Which biaxial strain in the (100) plane gives Al2Ga2SnO8 (C2/m) a density of 5.01 g/cm³, within 0.01 g/cm³? Runs with r2SCAN in the unnamed code settle it. Runs are possible only at the following settings: -1, 0, +1 and +2 %.

Starting at 0 % gives 5.05 g/cm³.

So far the result is too high. Because stretching a crystal usually lowers its density, the search moves to +2 %, which gives 4.96 g/cm³.

A linear estimate from the last two runs puts the target near +0.9 %. The closest setting, +1 %, gives 5.01 g/cm³.

This meets the target of 5.01 g/cm³ within the tolerance, and the search ends after three runs.